Locating a required band gap among crystals that contain nitrogen

Among 13 crystals that contain nitrogen, we seek a band gap of 4.35 eV, within 0.20 eV. Each trial is one PBE+D3(BJ) calculation in CP2K.

Start from volume per atom, known for each candidate from earlier calculations.

| candidate | structure | volume per atom (Å³) |
|---|---|---|
| Ga6PN5 | P3m1 | 12.9 |
| CuAgN | P6_3/mmc | 12.8 |
| LiSnNO | Pca2_1 | 13.1 |
| BN | wurtzite | 5.9 |
| MgGeN2 | Pna2_1 | 12.0 |
| AlIn3N4 | P3m1 | 14.6 |
| Al2PN | P-4m2 | 14.7 |
| MgSiN2 | R-3m | 8.4 |
| B2AsN | P-4m2 | 9.5 |
| AlN | zinc blende | 10.4 |
| Ag2HN | R3m | 13.1 |
| AlBN2 | Cm | 8.1 |
| InBSbN | R3m | 17.5 |

Use the trend found earlier for crystals that contain nitrogen: a larger volume per atom mostly means a smaller band gap. First, Al2PN. Its band gap comes out as 0.00 eV. This is too low, so a crystal with a smaller volume per atom comes next: MgSiN2, with a volume per atom of 8.4 Å³. It gives 4.27 eV. The search ends here: this crystal is the one sought, after two runs.